We want to find, among 13 crystals that contain indium, one with an elastic constant C44 of 29.7 GPa (within 1.0 GPa). Each candidate is calculated in turn using PBE+D3 in SIESTA. Earlier calculations give the mean nearest-neighbour distance for every candidate, listed below.

```
candidate    structure  mean nearest-neighbour distance (Å)
InN           wurtzite                                 2.19
In4As3P          P-43m                                 2.62
InP        zinc blende                                 2.57
GaInS2             R3m                                 2.47
InSb       zinc blende                                 2.86
AlIn2Sb3         I-4m2                                 2.78
InAs       zinc blende                                 2.67
In4SbAs3         P-43m                                 2.70
In5AsP4            I-4                                 2.58
AlInAs2          P-4m2                                 2.54
AlIn2N3          I-4m2                                 2.06
LiInTe2          I-42d                                 2.75
GaInSe2            R3m                                 2.60
```

Earlier results show that, for crystals that contain indium, those with a larger mean nearest-neighbour distance mostly have a lower elastic constant C44. The choice of candidates follows this. Starting with LiInTe2, the calculated elastic constant C44 is 18.6 GPa. Since the result is too low, I moved to a crystal with a smaller mean nearest-neighbour distance, namely In4As3P (2.62 Å), which gives 34.0 GPa. A straight line through the last two results puts the target at a mean nearest-neighbour distance of about 2.66 Å. Of the remaining candidates, InAs is closest, at 2.67 Å, and it gives 33.5 GPa. This is too high. Going to a larger mean nearest-neighbour distance leads to In4SbAs3, at 2.70 Å, which gives 29.9 GPa. With this result the crystal counts as a match for 29.7 GPa, and no further candidates need to be checked.